Strain along [100] under uniaxial stress and the volume per atom of SiGe3O8 (C2/m)

Question: at which strain along [100] under uniaxial stress does the volume per atom of SiGe3O8 (C2/m) reach 8.958 Å³, within 0.004 Å³? Answered by calculations with PBEsol in ABINIT. The admissible settings are -2.4, -1.6, -0.8 and 0 %, and no others.

Run 1 (0 %): 8.986 Å³. It is known that stretching a crystal usually gives it more volume. With the value too high, the search moves to -1.6 %, which gives 8.932 Å³.

A straight line through the last two runs reaches the target at about -0.83 %. The nearest available setting is -0.8 %, which gives 8.960 Å³. This is close enough to the target, and the search ends here after three runs.